Finding a target mean nearest-neighbour distance within crystals of four elements

The search covers 8 crystals of four elements. Goal: a mean nearest-neighbour distance of 2.12 Å, within 0.02 Å. Each candidate is run separately with PET-OMat-S in UPET. Already at hand is the mean atomic mass of every candidate:

```
candidate    structure  mean atomic mass (u)
MnCoNi3Pt3       P-4m2                109.40
HfNb4C2N3          R3m                 61.62
ZrTi3Co4Sb4      P-43m                 79.80
ZnBe2Al2Pd          Pm                 40.63
AlIn2Sb2N         P3m1                 85.69
HfTa6NbSi8        Amm2                 98.86
Sr2AlBiO6        Fm-3m                 50.72
CaLa4ZnSe8         I-4                 92.35
```

The choice rests on earlier results for crystals of four elements. There, the mean nearest-neighbour distance is mostly larger where the mean atomic mass is higher.

HfNb4C2N3 comes first, with a mean nearest-neighbour distance of 2.22 Å.

To bring the value down, the next candidate has a lower mean atomic mass: Sr2AlBiO6 (50.72 u). It returns 2.13 Å.

This is the crystal that was looked for.